This section describes a search: at which share of B replaced by Al does the lattice parameter a of B2SbAs (R3m) come to 4.20 Å, within 0.03 Å? The calculations were done with PBEsol, using VASP 6.6.1. The choice is limited to 0, 25, 50, 87.5 and 100 %. Runs at other settings are not possible.

Our starting point is 0 %, which gives 3.55 Å.

Because the first run already sat at the end of the range and came out too low, every remaining setting lies on one side of it. We therefore continued with 25 % and obtained 3.74 Å.

Following a straight line through the last two runs leads to roughly 86 %. The closest available setting, 87.5 %, yields 4.12 Å.

The last step went the right way but not far enough, so we go on to 100 %. It gives 4.19 Å.

The result lies within the tolerance, which completes the search after four runs.